Given 11 films that contain aluminium, we look for one whose ionisation energy equals 5.3 eV within 0.1 eV, calculating candidates one by one with PBE+D3 in SIESTA. Before the calculations, each structure was relaxed using PBE.

From earlier calculations, the candidates have the following band gap:

```
candidate           crystal structure   film  band gap (eV)
Al4BiSbAs2(11-20)                 R3m  8.5 Å           0.80
Al5As4P(11-20)                    R3m  6.0 Å           0.32
AlInAs2(11-20)                    R3m  6.3 Å           0.53
Al2GaP3(100)                    I-4m2  3.9 Å           2.25
AlGaO3(11-20)                     R3c  4.9 Å           1.89
Al2In3SbAs4(11-20)                R3m  8.6 Å           1.09
AlGa4P5(100)                      I-4  8.7 Å           1.22
AlInP2(11-20)                     R3m  4.0 Å           2.14
GaAlN2(010)                        Cm  6.3 Å           2.27
AlN(11-20)                   wurtzite  9.4 Å           3.04
Al2InN3(11-20)                   P3m1  6.5 Å           1.28
```

In earlier results for films that contain aluminium, crystals with a larger band gap mostly have a higher ionisation energy. This rule, which applies to films that contain aluminium, directs the search.

For Al4BiSbAs2(11-20), the first candidate, the calculation gives 4.7 eV.

The result is below target, so a larger band gap is called for. AlGaO3(11-20) has 1.89 eV and comes out at 6.8 eV.

From the last two results, a linear estimate gives a band gap of roughly 1.11 eV. Among the candidates left, Al2In3SbAs4(11-20) is nearest with 1.09 eV. The result is 4.9 eV.

A straight line through the last two results puts the target at a band gap of about 1.26 eV. Of the remaining candidates, Al2InN3(11-20) comes nearest (1.28 eV). It gives 5.3 eV.

This crystal is the one sought, and the search ends.